The shear modulus of crystals of two elements and the search for a set value

The task: find, among 11 crystals of two elements, one with a shear modulus of 6 GPa, to within 1 GPa. Each candidate is calculated separately with PBE+D3(BJ) in GPAW 26.7.0.

From earlier calculations, the mean nearest-neighbour distance of each candidate is known:

| candidate | structure | mean nearest-neighbour distance (Å) |
|---|---|---|
| WSe2 | P6_3/mmc | 2.5337 |
| WS2 | CdI2 type | 2.4206 |
| ZnSe | rock salt | 2.6400 |
| MoS2 | R-3m | 2.4168 |
| PtAs2 | Pa-3 | 2.4524 |
| SbI3 | P-31m | 3.0328 |
| CdSe | zinc blende | 2.6426 |
| SiS2 | I-42d | 2.1461 |
| VBr2 | CdI2 type | 2.6224 |
| WS2 | R3m | 2.4076 |
| SnS2 | P6_3mc | 2.5793 |

In crystals of two elements, mean nearest-neighbour distance and shear modulus mostly move in opposite directions: a larger mean nearest-neighbour distance goes with a lower shear modulus. Earlier results show this, and we use it here.

We calculate WSe2 first. It gives 46 GPa. Above the target. Next candidate: SbI3, with a larger mean nearest-neighbour distance of 3.0328 Å. Result: 7 GPa. So this is the crystal we were looking for.